Target: formation energy of −2.500 eV/atom, tolerance 0.050 eV/atom. Candidates: 11 crystals that contain vanadium. Method: vdW-DF. Program: SIESTA. Calculations are made one candidate at a time.

For guidance, the previously known mean atomic mass of each candidate is listed.

| candidate | mean atomic mass (u) |
|---|---|
| LiV2O4 (P2_1/m) | 24.69 |
| TiVO4 (I-4m2) | 27.13 |
| VWO5 (Cc) | 44.97 |
| Li2VMn3O8 (C2/m) | 25.54 |
| LiV2O4 (spinel) | 24.69 |
| CaVAsO6 (Cm) | 29.10 |
| TaVW2 (Pmmm) | 149.89 |
| Ti2VN3 (I4/mmm) | 31.45 |
| TiVO4 (Imm2) | 27.13 |
| LiV2O4 (P2/m) | 24.69 |
| VWO5 (I4mm) | 44.97 |

In earlier results for crystals that contain vanadium, crystals with a higher mean atomic mass mostly also had a higher formation energy, and this is used to direct the search. For TaVW2, the first crystal calculated, the formation energy comes out as −0.062 eV/atom. The value is too high. Ti2VN3, with its lower mean atomic mass of 31.45 u, is calculated next and yields −1.706 eV/atom. Since the value exceeds the target, the search moves to a lower mean atomic mass. LiV2O4 (P2_1/m), at 24.69 u, gives −2.518 eV/atom. LiV2O4 (P2_1/m) meets the target with −2.518 eV/atom. The search required three runs.